The question here is which of 16 point defects in crystals that contain silicon has a substitution energy of 3.54 eV, within 0.09 eV. The substitution energy is calculated with PBEsol in VASP 6.6.1, one candidate at a time. Earlier calculations provide the change in volume per atom for all candidates. They are collected here.

```
candidate,crystal structure,defect,change in volume (%)
LaAu2Si2,I4/mmm,"In-doped, −1% biaxial strain in the (001) plane, cell of 25 atoms",1.53
Si4Ge3Sn,P3m1,"In-doped, cell of 32 atoms",-0.24
ZrCo2Si2,I4/mmm,"Mn-doped, cell of 25 atoms",0.60
NiPdSi,P-62m,"Zn-doped, cell of 27 atoms",0.80
Ta6Ni16Si7,Fm-3m,"Ge-doped, cell of 29 atoms",0.75
Ti3Co3Si2Ge,P-6,"Sb-doped, cell of 27 atoms",2.73
WSiGe,I4mm,"Ga-doped, cell of 27 atoms",0.00
HfNi2Si2,I4/mmm,"Pt-doped, cell of 25 atoms",1.94
BaSrSi4,P2/m,"As-doped, cell of 24 atoms",0.62
Si5Sn,I-4m2,"Sb-doped, cell of 30 atoms",-0.30
SiPbC2,P3m1,"Ga-doped, cell of 36 atoms",0.74
SnSiO4,Cmmm,"Cl-doped, cell of 24 atoms",10.05
FeCo2Si,Heusler,"Ru-doped, cell of 32 atoms",0.97
SrSi2,I4_1/amd,"La-doped, cell of 30 atoms",-0.44
Si,diamond,"P-doped, cell of 54 atoms",-0.50
TiVSi2,Cmmm,"Hf-doped, cell of 32 atoms",2.29
```

For point defects in crystals that contain silicon, earlier results suggest that a larger change in volume per atom usually comes with a higher substitution energy, and the search follows this.

First we calculate In-doped Si4Ge3Sn, which gives 0.30 eV. Too low. Moving to a larger change in volume per atom, the search takes Sb-doped Ti3Co3Si2Ge, at 2.73 %, which returns 1.57 eV. The value lies below the target. The next candidate, Cl-doped SnSiO4, has a larger change in volume per atom of 10.05 % and yields 3.60 eV. That matches the target of 3.54 eV, so this crystal is the one sought.